# Worked exercise: searching crystals that contain indium for a given band gap

Problem: among 9 crystals that contain indium, find one with a band gap within 0.1 eV of 1.3 eV. Method: rev-vdW-DF2, in CP2K, calculating one candidate after another. These calculations start from structures that had already been relaxed with PBEsol. We already know the mean atomic mass of all candidates:

<table>
<tr><th>candidate</th><th>mean atomic mass (u)</th></tr>
<tr><td>YSc2In2N5 (Immm)</td><td>47.8</td></tr>
<tr><td>Al2GaInP4 (Pm)</td><td>45.3</td></tr>
<tr><td>GaInS2 (Pmn2_1)</td><td>62.2</td></tr>
<tr><td>TiInCu2 (Heusler)</td><td>72.4</td></tr>
<tr><td>InTlSe2 (I4/mcm)</td><td>119.3</td></tr>
<tr><td>AlGa2In3P6 (P3m1)</td><td>58.1</td></tr>
<tr><td>In4SnPb3 (I-42m)</td><td>149.9</td></tr>
<tr><td>InAg3 (Cu3Au type)</td><td>109.6</td></tr>
<tr><td>LiInSe2 (I-42d)</td><td>69.9</td></tr>
</table>

Since earlier results for crystals that contain indium show the band gap mostly falling as the mean atomic mass rises, we choose candidates with this in mind.

Starting with AlGa2In3P6, we find a band gap of 0.7 eV.

The value falls short, which points to a crystal with a lower mean atomic mass. For Al2GaInP4 (mean atomic mass 45.3 u) the calculation yields 1.3 eV.

This is the crystal we were looking for, so the search ends after two runs.